### Density of Zn3CdTe4 (P-43m) as a function of share of Te replaced by Se

This entry tracks a search over share of Te replaced by Se for Zn3CdTe4 (P-43m). The target is a density of 5.498 g/cm³ within 0.020 g/cm³, and each run uses Stillinger-Weber in LAMMPS 22 Jul 2025. Only 0, 25, 50, 75 and 100 % are available as settings for the runs.

First run at 100 %: 5.423 g/cm³. Undershoot on run one, taken at the limit of the settings. Moving inward to 50 %, the value is 5.587 g/cm³.

From the last two runs, a linear estimate gives roughly 77 %. The closest setting that can be run is 75 %, and it yields 5.497 g/cm³. This meets the tolerance. Search finished.